# Finding the biaxial strain in the (001) plane at which RuWO4 (P-42_1m) reaches a target volume per atom

Goal: find the biaxial strain in the (001) plane that gives RuWO4 (P-42_1m) a volume per atom of 11.57 Å³, to within 0.02 Å³. Method: PET-OMat-S in UPET. The available settings are 0, +1, +2 and +3 %. No other values can be run.

First run: +1 %. Result: 11.44 Å³. The value so far is too low. Since stretching a crystal usually gives it more volume, the next setting is +2 %. It gives 11.57 Å³. This meets the target of 11.57 Å³. The search took two runs.